Locating a crystal of a given electron affinity among films that contain oxygen

The target is an electron affinity of 3.5 eV, within 0.1 eV, among 11 films that contain oxygen. We evaluate the candidates singly with HSEsol in VASP. A relaxation with HSE06 precedes these calculations and fixes the structures.

Previous calculations supply the band gap for each candidate, listed here.

| candidate | crystal structure | film | band gap (eV) |
|---|---|---|---|
| ZnAlNO(100) | Pca2_1 | 5.5 Å | 3.27 |
| ZnMoO4(001) | P2/c | 9.7 Å | 4.62 |
| GaSiO3(10-11) | P-31m | 10.1 Å | 4.71 |
| NbAlO4(010) | P2_12_12 | 7.4 Å | 3.85 |
| TaNO(100) | P2_1/c | 4.9 Å | 2.08 |
| KTlO(010) | C2/m | 3.6 Å | 2.53 |
| SnO2(101) | rutile | 8.0 Å | 2.21 |
| Mg2ZnCdO4(11-20) | P3m1 | 6.7 Å | 2.98 |
| SiO2(001) | rutile | 9.4 Å | 4.45 |
| Ga2O3(010) | Pbcn | 7.5 Å | 2.59 |
| CaAl2O4(010) | P2_1/m | 9.4 Å | 5.41 |

The choice follows a trend in earlier results for films that contain oxygen: a larger band gap usually comes with a smaller electron affinity.

The search starts with ZnAlNO(100) and yields 2.9 eV.

Too low. The next candidate, Mg2ZnCdO4(11-20), has a smaller band gap (2.98 eV) and yields 3.5 eV.

With this result the search finds its crystal and stops after two runs.